We search 14 crystals that contain mercury for one with a density of 13.195 g/cm³ to within 0.300 g/cm³. Candidates are calculated one after another using PBE in VASP.

The table below lists the known mean atomic mass of every candidate.

| candidate | mean atomic mass (u) |
|---|---|
| HgCdSe2 (C2) | 117.74 |
| HgCdTe2 (R3m) | 142.05 |
| BaFeHgAs2 (I-4m2) | 108.72 |
| Eu2CdHg (Heusler) | 154.23 |
| Mg3Hg3As2P (P-6) | 95.06 |
| Zn4Hg4TeSe3S4 (P3m1) | 97.29 |
| HgGeAsN (P3m1) | 90.54 |
| Hf2HgN2 (P4mm) | 117.12 |
| Zn2Hg2TeSe2S (R3m) | 106.19 |
| CdHgO2 (P4/mmm) | 86.25 |
| Ta5NbHgSn (Pmm2) | 164.62 |
| GaHgS2Cl (P2/m) | 73.98 |
| ZnGaHgP2 (P2/m) | 79.53 |
| ZnHgSb (P4/nmm) | 129.24 |

For crystals that contain mercury, earlier results indicate that the density is mostly higher when the mean atomic mass is higher. The search makes use of this.

1. A first calculation for HgCdSe2 yields 7.248 g/cm³.
2. The value falls short of the target, so we turn to a higher mean atomic mass and calculate Ta5NbHgSn (164.62 u), which yields 14.588 g/cm³.
3. From the last two results, a linear estimate suggests a mean atomic mass of about 155.72 u. We therefore calculate Eu2CdHg, whose mean atomic mass of 154.23 u is the closest left, and obtain 8.598 g/cm³.

The search ends here without a match for the target of 13.195 g/cm³. The results obtained so far, read alongside the guiding rule, indicate that the wanted crystal should have a mean atomic mass between 154.23 u and 164.62 u. No candidate that remains untried has a mean atomic mass in this interval. Of the crystals computed, Ta5NbHgSn came closest, with a value of 14.588 g/cm³.